# BN (R3m): strain along [11-20] under uniaxial stress needed for a given minimum direct gap

At which strain along [11-20] under uniaxial stress does the minimum direct gap of BN (R3m) reach 5.294 eV, within 0.006 eV? r2SCAN+rVV10 calculations in VASP answer this. The answer is limited to the computed settings, which are -2, -1, 0, +1 and +2 %.

A first calculation at 0 % yields 5.379 eV. Above target, direction unknown: a run at −2 % gives 5.411 eV. Since the last step led away from the target, the search turns to +2 %. The result is 5.291 eV. With this run the target of 5.294 eV is reached within the tolerance, after three runs in all.

All runs described above are listed below in the order in which they were made.

| strain (%) | minimum direct gap (eV) |
|---|---|
| 0 | 5.379 |
| −2 | 5.411 |
| 2 | 5.291 |